There are 12 crystals of two elements to choose from. The aim is an effective hole mass of 0.812 mₑ, within 0.040 mₑ. Candidates are calculated one after the other with LDA in FLEUR. Before these calculations, the structures were relaxed with another method. That method was PBE.

The band gap of every candidate is known from earlier calculations. It is shown below.

| candidate | band gap (eV) |
|---|---|
| TiO2 (rutile) | 1.8 |
| CuCl (wurtzite) | 0.4 |
| SrO (rock salt) | 3.2 |
| MgO (wurtzite) | 3.3 |
| Cu2O (Pn-3m) | 0.5 |
| GeC7 (P-43m) | 2.4 |
| CdS (zinc blende) | 0.7 |
| SiO2 (rutile) | 5.1 |
| BaO (rock salt) | 2.0 |
| BAs (zinc blende) | 1.1 |
| AlN (zinc blende) | 3.2 |
| GaN (zinc blende) | 1.6 |

Among crystals of two elements, a larger band gap mostly goes with a larger effective hole mass. Earlier results show this. We use it to choose the next candidate.

1. The first candidate is SiO2. Its effective hole mass comes out at 1.253 mₑ.
2. The value lies above the target. So the next candidate should have a smaller band gap. We take MgO, whose band gap is 3.3 eV. The result is 0.970 mₑ.
3. A linear estimate suggests a band gap of about 2.3 eV. No remaining candidate is closer to this than GeC7, at 2.4 eV. The calculation gives 0.356 mₑ.
4. This is below the target. A larger band gap should help. SrO has a band gap of 3.2 eV, and its result is 0.823 mₑ.

The value meets the target of 0.812 mₑ. The search ends with this crystal.